Calculations with r2SCAN in VASP 6.6.1 are used to identify, among 14 films that contain tungsten, a crystal with a density of states near the Fermi level of 0.53 states/eV per atom, within 0.03 states/eV per atom. Candidates are taken one at a time.

The table below lists the mean nearest-neighbour distance of each candidate as obtained in earlier calculations.

\begin{tabular}{lrrr}
\hline
candidate & crystal structure & film & mean nearest-neighbour distance (Å) \\
\hline
NbWMo(010) & Fmm2 & 6.8 Å & 2.7247 \\
ZrWSi2(010) & Pmc2\_1 & 5.0 Å & 2.4974 \\
WB2(10-10) & P6\_3/mmc & 10.1 Å & 1.9021 \\
TiW(100) & Cmmm & 7.9 Å & 2.6444 \\
Ti2WMoC4(010) & C2/m & 4.6 Å & 2.0911 \\
WMo5(100) & C2/m & 3.8 Å & 2.4499 \\
WMoSi4(010) & Cmmm & 11.7 Å & 2.5414 \\
WMoC2(11-20) & P-6m2 & 4.3 Å & 2.0773 \\
W2MoSi4Ge2(010) & C2/m & 9.1 Å & 2.5449 \\
CoWP(001) & Pnma & 6.7 Å & 2.2346 \\
WMoC(100) & Pca2\_1 & 12.1 Å & 2.0808 \\
W3Mo2(001) & C2/m & 5.0 Å & 2.5958 \\
WMo2C3(010) & Cm & 8.7 Å & 2.1261 \\
Ti2TaW3(11-20) & P3m1 & 9.0 Å & 2.6491 \\
\hline
\end{tabular}

The choice was guided by a trend found in earlier results for films that contain tungsten: where the mean nearest-neighbour distance is larger, the density of states near the Fermi level is mostly higher as well.

The first calculation, for TiW(100), yields a density of states near the Fermi level of 1.20 states/eV per atom. The result lies above the target, so Ti2WMoC4(010), whose mean nearest-neighbour distance is smaller at 2.0911 Å, is calculated next. It yields 0.41 states/eV per atom. The straight line through the two latest results indicates a mean nearest-neighbour distance of about 2.1751 Å. Among those left, WMo2C3(010), at 2.1261 Å, is nearest. It yields 0.39 states/eV per atom. WMo2C3(010) does not follow the rule of thumb, as its result lies further from the target. Factors other than the mean nearest-neighbour distance thus contribute. The search proceeds. Since the result is too low, CoWP(001) is chosen next for its larger mean nearest-neighbour distance of 2.2346 Å. Its calculated value is 0.55 states/eV per atom. Its value lies within the tolerance, and it is thus the crystal sought.